The volume per atom of SiGeSn2 (P-4m2) depends on the strain along [110] under uniaxial stress. Using PBEsol in GPAW, we search for the setting that brings it to 27.702 Å³, within 0.010 Å³. The setup permits calculations at -1, -0.5, 0, +0.5 and +1 %, and no other values can be chosen.

The first run, at -0.5 %, gives 27.661 Å³.

Because the current value is too low and stretching a crystal usually gives it more volume, the setting is moved accordingly. The run at +0.5 % gives 27.751 Å³.

A straight line through the last two runs reaches the target at about -0.04 %. The nearest available setting is 0 %, which gives 27.700 Å³.

This agrees with the target of 27.702 Å³ within the tolerance, which concludes the search after three runs.

All of the runs discussed so far are collected in the following table, in the order of execution.

| strain (%) | volume per atom (Å³) |
|---|---|
| -0.5 | 27.661 |
| 0.5 | 27.751 |
| 0 | 27.700 |